At what biaxial strain in its plane does the band gap of Sb2TeSe2 (single layer) reach 0.42 eV, within 0.02 eV? Calculations with PBE in VASP 6.6.1 are used to answer this. The available settings are limited to 0, +1.5, +3 and +4.5 %.

A first calculation at 0 % gives 0.68 eV. Settings on only one side remain after the first run, at an extreme setting, returned a value that is too high. Running +1.5 % next gives 0.54 eV. A straight line through the two latest runs meets the target at roughly +2.8 %. The next run is therefore at +3 %, the nearest available setting, giving 0.42 eV. This meets the target of 0.42 eV within the tolerance, and no further runs are needed.

Below, the runs described in this section are listed in the order of execution.

```
strain (%)	band gap (eV)
0	0.68
1.5	0.54
3	0.42
```